Using rev-vdW-DF2 in VASP, we determine at which number of layers the electron affinity of MoS2 (P6_3/mmc) comes to 4.51 eV, within 0.01 eV. Keep in mind that runs exist only for 1, 2, 3 and 5 layers, so the answer must be one of these settings.

A first calculation at 2 layers yields 4.44 eV. The value is below the target. One run alone does not show the direction, so we try 1 layer next and obtain 4.39 eV.

The value moved away from the target, so the next calculation goes the other way, to 3 layers. The result is 4.51 eV. This is close enough to 4.51 eV to stop, after three runs in total.